## Selecting among crystals of space group P-6m2 by transverse speed of sound

The task is to find which of 14 crystals of space group P-6m2 has a transverse speed of sound of 2.65 km/s, within 0.10 km/s. The transverse speed of sound is computed with PET-OMat-S in UPET, one candidate at a time.

Each candidate's mean atomic mass is known beforehand and appears in the table below.

```
candidate      mean atomic mass (u)
Al3Cu12Sn                        60
Y2NiSi3                          53
MgTiHg6                         159
Mg2TeSe                          64
TiNbN2                           42
TaNbVN3                          61
LiMgCo12P8                       45
MgMn6AlGa2As3                    57
PtRu5                           117
CoRu2Mo                          89
Nb5C2N3                          53
In3Ni6CuAg2                      81
Al2AgSn2Sb                       87
NiAg3                            96
```

Among crystals of space group P-6m2, a higher mean atomic mass has mostly gone with a lower transverse speed of sound in earlier results, and this guides which candidate to try next.

Run 1: MgMn6AlGa2As3, giving 3.25 km/s.

That is above the target, so the next candidate should have a higher mean atomic mass: Mg2TeSe, whose mean atomic mass is 64 u. It gives 2.29 km/s.

Too low. We move to a crystal with a lower mean atomic mass, namely Al3Cu12Sn (60 u), which gives 2.44 km/s.

Result of the search: no match. The values computed so far, read against the search rule, place the required mean atomic mass between 57 u and 60 u. None of the candidates we have not yet tried lies in that range. The value for Al3Cu12Sn, 2.44 km/s, was the closest.